Screening crystals that contain calcium for a target maximum zone-centre phonon frequency without LO shift

Out of 13 crystals that contain calcium, the goal is one with a maximum zone-centre phonon frequency without LO shift of 371 cm⁻¹, within 10 cm⁻¹. Candidates are calculated one after another with PET-MAD-S 1.6 in UPET. From earlier calculations we already know the bulk modulus of each candidate:

```
candidate            bulk modulus (GPa)
CaHgI3 (R3c)                         21
CaLiInF6 (P-31c)                     62
CaO (rock salt)                     108
SrCa2F6 (P-3m1)                      80
CaGe6N8 (Imm2)                       89
CaLiMg2 (P4/mmm)                     24
Ca3NF3 (Pm-3m)                       82
SrCaPBr (P4/mmm)                     42
CaAg4SbP (R3m)                       61
Ca3Al (Fm-3m)                        29
CaCuAs (I4_1md)                      63
CaCl2 (fluorite)                     45
CaPb3Se2S2 (P4/mmm)                  55
```

Earlier results for crystals that contain calcium show that those with a higher bulk modulus mostly have a higher maximum zone-centre phonon frequency without LO shift. That is a useful guide when choosing the next candidate. For CaCuAs, the first one tried, the maximum zone-centre phonon frequency without LO shift is 226 cm⁻¹. We are below the target, so I chose Ca3NF3, which has a higher bulk modulus (82 GPa). The calculation gives 378 cm⁻¹. So this crystal is the one, found after two runs.